### Finding the pressure that gives ZnInCuSb2 (Pmmm) a chosen lattice parameter a

For ZnInCuSb2 (Pmmm), I searched for the pressure that gives a lattice parameter a of 3.0254 Å within 0.0040 Å, using calculations with r2SCAN in the unnamed plane-wave code. Runs were possible only at 0, 1.5, 3 and 6 GPa, so I had to choose from these values.

For a starting point I chose 0 GPa. This gave 3.1025 Å. Because pressure usually shortens the lattice parameters, and my value was too high, I tried 1.5 GPa next and obtained 3.0791 Å. Using the last two runs for a linear estimate, I expected the target at roughly 4.9 GPa. At 6 GPa, the closest setting I had, the result was 3.0233 Å. That is close enough to the target of 3.0254 Å, and the search ended after three runs.

All of the runs from this section are summarised below in the order they were made.

| pressure (GPa) | a (Å) |
|---|---|
| 0 | 3.1025 |
| 1.5 | 3.0791 |
| 6 | 3.0233 |